This search looks for a c-axis thermal expansion coefficient at 300 K of -5.38 ×10⁻⁶/K, within 1.00 ×10⁻⁶/K, among 14 crystals of the NiAs type, calculating one candidate at a time with PET-OMAD-S in UPET. For each candidate, the bulk modulus from earlier calculations is as follows:

```
candidate,bulk modulus (GPa)
BaO,71
TaN,320
AlAg,112
NiAs,143
NiTe,108
GaAs,76
CdS,78
CoBi,115
TiO,235
RhTe,135
PdSb,112
AuSn,85
TiS,138
VP,169
```

For crystals of the NiAs type, earlier results show bulk modulus and c-axis thermal expansion coefficient at 300 K mostly moving in opposite directions. A higher bulk modulus therefore points to a smaller c-axis thermal expansion coefficient at 300 K. The search starts with GaAs, which gives 29.88 ×10⁻⁶/K. Since the result lies above the target, TiO comes next, with a higher bulk modulus of 235 GPa. Its value is -2.59 ×10⁻⁶/K. Above the target. Next is TaN, whose bulk modulus is higher at 320 GPa, giving -5.06 ×10⁻⁶/K. That matches the target of -5.38 ×10⁻⁶/K, so this is the crystal sought. The search ends after three runs.